### Screening films that contain indium for a target ionisation energy

We go through 15 films that contain indium one at a time, computing the ionisation energy with r2SCAN in the unnamed plane-wave code, until one lands within 0.040 eV of 5.989 eV. Before these calculations, another method, PBEsol, relaxes the crystal structures.

Below, the table gives each candidate with its band gap from earlier calculations.

| candidate | crystal structure | film | band gap (eV) |
|---|---|---|---|
| In2SbAs(11-20) | R3m | 8.9 Å | 1.0 |
| Al2GaInP4(11-20) | R3m | 3.9 Å | 2.3 |
| GaIn2Sb3(11-20) | P3m1 | 6.8 Å | 0.3 |
| GaInAsP(010) | Cm | 10.2 Å | 1.2 |
| GaInAs2(11-20) | R3m | 6.2 Å | 0.5 |
| In4Te3O3(010) | Cm | 8.3 Å | 1.2 |
| In5As3P2(11-20) | R3m | 8.5 Å | 1.4 |
| InAgSe2(100) | P4/nmm | 7.9 Å | 0.2 |
| GaInSb2(11-20) | P3m1 | 4.5 Å | 1.5 |
| Ga3InSb2AsP(010) | Cm | 4.2 Å | 1.6 |
| AlIn2Cu3O6(010) | C2/m | 4.7 Å | 0.4 |
| In2TlP3(11-20) | P3m1 | 4.2 Å | 1.8 |
| GaIn3N4(11-20) | R3m | 3.4 Å | 1.5 |
| AlGaIn2Sb4(11-20) | P3m1 | 11.2 Å | 1.1 |
| AlGaInAs3(110) | C222_1 | 11.0 Å | 0.5 |

Earlier results for films that contain indium show that those with a larger band gap mostly have a higher ionisation energy. This guides the choice of candidates.

The calculation for In4Te3O3(010), our first pick, gives 5.702 eV. That is too low, so we move to a crystal with a larger band gap: Ga3InSb2AsP(010), at 1.6 eV. It gives 5.254 eV. The value for Ga3InSb2AsP(010) drifts away from the target. The band gap guides the search only in part, and we proceed. Since the value is too low, we try Al2GaInP4(11-20), which has a larger band gap (2.3 eV). Result: 6.009 eV. This crystal is the one the search looks for, so it stops here.